## Which biaxial strain in the (111) plane puts the density of ScSe (rock salt) where we want it

At what biaxial strain in the (111) plane does ScSe (rock salt) reach a density of 5.33 g/cm³, to within 0.01 g/cm³? Calculations with PBEsol in ABINIT can settle this. You can't pick an arbitrary value here. Runs are possible only at -4.5, -3, -1.5 and 0 %.

The run at 0 % is the starting point, and it yields 5.23 g/cm³. The value so far is too low. Since stretching a crystal usually lowers its density, the next setting to try is -1.5 %, and that gives 5.29 g/cm³. A straight line through the last two runs reaches the target at about -2.5 %. The nearest available setting is -3 %, which gives 5.35 g/cm³. This is a case where the available settings are simply too coarse. The results for the neighbours -3 % and -1.5 % bracket 5.33 g/cm³, but neither is within tolerance. The nearest is -3 %, at 5.35 g/cm³. A straight-line interpolation between the two suggests about -2.5 %.